One candidate at a time, PBE runs in VASP 6.6.1 look for a crystal among 13 films that contain nitrogen with a work function of 3.6 eV, within 0.1 eV.

The mean nearest-neighbour distance of every candidate is known from earlier calculations and listed below.

```
candidate       crystal structure                    film  mean nearest-neighbour distance (Å)
YSc4N5(100)                  C2/m                   4.7 Å                                2.035
Sc3InN4(010)                 C2/m                   4.9 Å                                2.193
Hf2TiN3(010)                 Immm                   4.5 Å                                2.177
ZrN(10-10)              NiAs type                   8.3 Å                                2.243
Zr2TiN3(10-10)              P-3m1                  11.0 Å                                2.121
NbVN2(11-20)                 P3m1                   6.2 Å                                1.898
Ta2N(10-10)             CdI2 type                   8.1 Å                                2.120
Zr3CN2(10-10)               P-3m1                   8.5 Å                                2.156
Ta3V2N5(10-10)                  –   8 Å, V at the surface                                2.049
Nb2InN3(11-20)                  –  9 Å, In at the surface                                2.144
Mo2N(11-20)                  R-3m                   7.3 Å                                2.055
VWCN(11-20)                   R3m                   9.1 Å                                1.988
ScBN2(001)                   C2/m                   4.9 Å                                1.663
```

For films that contain nitrogen, earlier results suggest that the work function is mostly smaller where the mean nearest-neighbour distance is larger, so the choice follows the mean nearest-neighbour distance. The search starts with Hf2TiN3(010), which gives 2.7 eV. Since the result falls short of the target, the next candidate is chosen with a smaller mean nearest-neighbour distance. This is NbVN2(11-20), with a mean nearest-neighbour distance of 1.898 Å, and its calculation yields 4.1 eV. Linear estimate: a mean nearest-neighbour distance of about 1.998 Å. Nearest remaining candidate VWCN(11-20) (1.988 Å), result 4.4 eV. Moving away from the target, VWCN(11-20) shows that mean nearest-neighbour distance is not the only factor. The search goes on. To come down, the next choice is Zr3CN2(10-10), whose mean nearest-neighbour distance of 2.156 Å is larger. It gives 3.6 eV. That matches the target of 3.6 eV, so this is the crystal sought, found after four runs.